A target maximum zone-centre phonon frequency without LO shift among crystals that contain silicon

We look for a crystal among 13 crystals that contain silicon whose maximum zone-centre phonon frequency without LO shift is 442.3 cm⁻¹, to within 20.0 cm⁻¹. Candidates are calculated one by one with r2SCAN in VASP 6.6.1.

For each candidate, the mean nearest-neighbour distance from earlier calculations is as follows.

```json
[
  {"candidate": "BaSiF6", "structure": "R-3m", "mean nearest-neighbour distance (Å)": 1.8337},
  {"candidate": "Pd3PtSi8", "structure": "Pm-3m", "mean nearest-neighbour distance (Å)": 2.4974},
  {"candidate": "Ru2SiAs", "structure": "Heusler", "mean nearest-neighbour distance (Å)": 2.5927},
  {"candidate": "TiSi", "structure": "Pnma", "mean nearest-neighbour distance (Å)": 2.4771},
  {"candidate": "IrSi", "structure": "P2_13", "mean nearest-neighbour distance (Å)": 2.4687},
  {"candidate": "Si5Pb", "structure": "P3m1", "mean nearest-neighbour distance (Å)": 2.3948},
  {"candidate": "ThPt2Si2", "structure": "I4/mmm", "mean nearest-neighbour distance (Å)": 2.5943},
  {"candidate": "IrSi", "structure": "Pnma", "mean nearest-neighbour distance (Å)": 2.4087},
  {"candidate": "ZrSi", "structure": "Cmcm", "mean nearest-neighbour distance (Å)": 2.5900},
  {"candidate": "NiRuSi2", "structure": "P4/mmm", "mean nearest-neighbour distance (Å)": 2.4548},
  {"candidate": "SiC", "structure": "wurtzite", "mean nearest-neighbour distance (Å)": 1.8825},
  {"candidate": "Ir3Si", "structure": "Cu3Au type", "mean nearest-neighbour distance (Å)": 2.6929},
  {"candidate": "PtSi2", "structure": "fluorite", "mean nearest-neighbour distance (Å)": 2.4961}
]
```

Among crystals that contain silicon, a larger mean nearest-neighbour distance has mostly gone with a lower maximum zone-centre phonon frequency without LO shift in earlier results. We use this to pick the next candidate. The search begins with ZrSi, and the result is 398.9 cm⁻¹. Since the value falls short of the target, Pd3PtSi8 was taken next because of its smaller mean nearest-neighbour distance of 2.4974 Å. The result is 377.0 cm⁻¹. Contrary to the rule of thumb, Pd3PtSi8 takes us further from the target. The mean nearest-neighbour distance clearly does not decide everything, and we carry on. Since the value falls short of the target, Si5Pb was taken next because of its smaller mean nearest-neighbour distance of 2.3948 Å. The result is 485.3 cm⁻¹. From a linear estimate based on the last two results, the target should lie at a mean nearest-neighbour distance of roughly 2.4355 Å. We take NiRuSi2, whose mean nearest-neighbour distance of 2.4548 Å is nearest, and get 454.9 cm⁻¹. This is the crystal we were looking for, and the search ends here.